### Tuning the in-plane stress of PtSe2 (CdI2 type) by biaxial strain in the (0001) plane

This section determines, by calculation with PBE+D3(BJ) in VASP, the biaxial strain in the (0001) plane that gives PtSe2 (CdI2 type) an in-plane stress of −5.62 GPa to within 0.60 GPa. At settings other than -3, -1.5, +1.5 and +3 %, no runs could be done.

Starting at +3 %, one obtains 5.52 GPa.

It is known that more stretching needs more tensile stress. With the current value too high, the search therefore moves to −1.5 %, where the result is −2.93 GPa.

Drawing a straight line through the two most recent results gives an estimate of about −2.9 %. At the nearest available setting, −3 %, the value is −5.90 GPa.

The result therefore agrees with the target of −5.62 GPa within the tolerance, and no further run is needed.